We look for the biaxial strain in the (0001) plane that brings the density of ZnS (wurtzite) to 3.943 g/cm³, allowing a tolerance of 0.008 g/cm³. The calculations use PET-OMat-S in UPET. Since calculations could be done at 0, +1, +2 and +3 % only, the question must be answered among these values.

The search opens with a run at 0 %, which gives 4.000 g/cm³. The value so far is too high. Since stretching a crystal usually lowers its density, the next setting to try is +1 %, which gives 3.944 g/cm³. This is within the tolerance, so the search ends here.